For Al6Sb2P3N (P3m1), find the pressure that gives a lattice parameter c of 19.284 Å, within 0.010 Å. Method PET-OMAD-S, program UPET. The settings are limited to 0, 1.5, 3, 4.5 and 6 GPa.

First run at 0 GPa: 19.443 Å.

Because pressure usually shortens the lattice parameters and the current value is too high, 3 GPa is tried next. It gives 19.279 Å. The target of 19.284 Å is met within tolerance, so the search stops here.